Which of the gallium-doped crystals that contain nitrogen reaches the wanted change in volume per atom

This workflow searches 12 gallium-doped crystals that contain nitrogen for one whose change in volume per atom equals 1.51 % to within 0.10 %, calculating candidates one after another with PBEsol in the unnamed plane-wave code. For each candidate, the distance to the site's neighbours is known from previous calculations. The values are as follows.

| candidate | crystal structure | defect | mean distance to neighbours (Å) |
|---|---|---|---|
| SiGeN2O | P2_1 | Ga-doped, cell of 30 atoms | 1.8732 |
| Al6C3N2 | R-3m | Ga-doped, cell of 44 atoms | 1.9309 |
| Y2C3N6 | C2/m | Ga-doped, cell of 33 atoms | 1.7301 |
| CuBC4N4 | P-43m | Ga-doped, cell of 40 atoms | 1.8686 |
| Y3InN4 | I4/mmm | Ga-doped, cell of 32 atoms | 2.4097 |
| Si5GeN8 | I-4 | Ga-doped, cell of 56 atoms | 1.9159 |
| ZnCN2 | I-42d | Ga-doped, cell of 48 atoms | 2.0774 |
| YScIn2N4 | R-3m | Ga-doped, cell of 32 atoms | 2.2344 |
| Mg2InSbN4 | Pmn2_1 | Ga-doped, cell of 64 atoms | 1.9785 |
| Ti2AlN | P6_3/mmc | Ga-doped, cell of 32 atoms | 2.8820 |
| Mg3BN3 | P6_3/mmc | Ga-doped, cell of 56 atoms | 1.7387 |
| SiGe3Sn2N8 | Cm | Ga-doped, cell of 28 atoms | 2.0619 |

For gallium-doped crystals that contain nitrogen, a larger distance to the site's neighbours has mostly been found together with a smaller change in volume per atom in earlier results. The search uses this to decide which candidate to calculate next. For Ga-doped Ti2AlN, the first crystal calculated, the change in volume per atom is -0.20 %. The result falls short of the target, so the search moves to Ga-doped Y3InN4, whose distance to the site's neighbours of 2.4097 Å is smaller. It gives -0.27 %. Here the rule of thumb fails: Ga-doped Y3InN4 moves the result away from the target, showing that the distance to the site's neighbours alone does not determine it. The workflow continues with another candidate. With the last result too low, Ga-doped CuBC4N4 is chosen next for its smaller distance to the site's neighbours of 1.8686 Å. Its calculation gives -0.38 %. For Ga-doped CuBC4N4 the value moved away from the target, which the rule of thumb did not predict. The distance to the site's neighbours therefore does not decide the outcome alone, and the search continues. Since the result lies below the target, a crystal with a smaller distance to the site's neighbours is taken next: Ga-doped Y2C3N6, at 1.7301 Å, which gives 2.07 %. A straight line through the last two results puts the target at a distance to the site's neighbours of about 1.7618 Å. Of the remaining candidates, Ga-doped Mg3BN3 comes closest with 1.7387 Å, and it gives 1.50 %. This crystal satisfies the target within the tolerance, which ends the search after five runs.